Controlling the volume per atom of Ge2Sn (C2/m) with the biaxial strain in the (001) plane: a worked exercise

Problem: at which biaxial strain in the (001) plane does the volume per atom of Ge2Sn (C2/m) reach 26.92 Å³, within 0.05 Å³? We answer this with calculations using PBEsol in GPAW 26.7.0. The allowed settings are 0, +1, +2 and +3 %, and no others.

Step 1: run at 0 %. The value is 26.55 Å³.

The value so far is too low. We know that stretching a crystal usually gives it more volume. This tells us which side to search. The next setting is +1 %, and it gives 26.89 Å³. This is within the tolerance. The search ends here.